**Strain along [110] under uniaxial stress as a route to a target volume per atom in TaNbTl2O6 (P4/mmm)**

Calculations with PBEsol in VASP 6.6.1 are used to find the strain along [110] under uniaxial stress at which TaNbTl2O6 (P4/mmm) has a volume per atom of 13.303 Å³. A deviation of up to 0.008 Å³ is accepted. A run can be set up at 0, +1, +2 and +3 %, but not at any other setting.

The first setting is +2 %, and it gives 13.251 Å³.

So far the result is too low. It is known that stretching a crystal usually gives it more volume. This points to +3 % as the next setting, which gives 13.306 Å³.

This result is close enough to the target, so no further run is needed.